Biaxial strain in the (001) plane as a route to a target minimum direct gap in HfSiSn2O8 (Pmmm)

This search looks for the biaxial strain in the (001) plane at which the minimum direct gap of HfSiSn2O8 (Pmmm) equals 2.65 eV, to within 0.03 eV. All runs are done with r2SCAN in VASP. Runs can only be done at -2, -1, 0, +1 and +2 %.

The search starts at -1 %. The result is 2.52 eV.
That is too low. One run does not show which way to go, so a second run is made at -2 %. It gives 2.66 eV.
That meets the target within the tolerance, so the search finishes with two runs.
By interpolation, the setting for exactly 2.65 eV is about -1.93 %.